Dependence of the volume per atom of Ag4I3Cl (P3m1) on strain along [11-20] under uniaxial stress

For Ag4I3Cl (P3m1), the strain along [11-20] under uniaxial stress is sought at which the volume per atom equals 28.02 Å³ within 0.01 Å³. All runs use LDA in CP2K 2026.2. The data cover the settings -1, 0, +1 and +2 % and no others.

The first run, at 0 %, gives 27.93 Å³.

It is known that stretching a crystal usually gives it more volume. With the current value too low, the next run uses +2 % and yields 28.03 Å³.

That result meets the target of 28.02 Å³ within the tolerance, so no further runs are needed.

Interpolation between the runs places an exact 28.02 Å³ at roughly +1.80 %.